The aim here is to find the biaxial strain in the (100) plane that gives BaCl2 (Pnma) a minimum direct gap of 4.77 eV within 0.01 eV. All calculations were done with PBEsol in VASP. Only -2.25, -1.5, -0.75 and 0 % can be used as settings.

I started at -2.25 %, which gives 4.70 eV.
The value from the first run, taken at an end of the range, was too low. The settings left to try all lie on the same side of it. Of these, -1.5 % is next, with a result of 4.76 eV.
This is within the tolerance of the target, so I stopped the search here.